**Finding the strain along [001] under uniaxial stress that gives FeSe2 (Pnnm) a set minimum direct gap**

We calculate the minimum direct gap of FeSe2 (Pnnm) with HSEsol in VASP at several values of the strain along [001] under uniaxial stress until it equals 2.121 eV within 0.009 eV. Each structure was first relaxed with PBEsol. The calculations can be run at -2, -1, 0, +1 and +2 % and at no other setting.

First, at +1 %, the result is 2.098 eV.

Too low, and one run shows no direction, so a second run follows at +2 %: 2.121 eV. This matches 2.121 eV within the tolerance. The search ends after two runs.